The question is at which share of N replaced by As the volume per atom of GaIn3N4 (Pm) reaches 20.3 Å³, within 0.6 Å³. Calculations with PET-MAD-S 1.6 in UPET 0.3.1 answer it. Runs are available only at the following settings: 0, 25, 50, 87.5 and 100 %.

Run one is at 0 %. It gives 14.4 Å³.

The opening run used the extreme setting at one end. Its value lay below the target. The remaining candidates all lie on one side of it. Of these, 50 % comes next. It yields 19.9 Å³. The result matches the target of 20.3 Å³ within the tolerance. The search stops after two runs.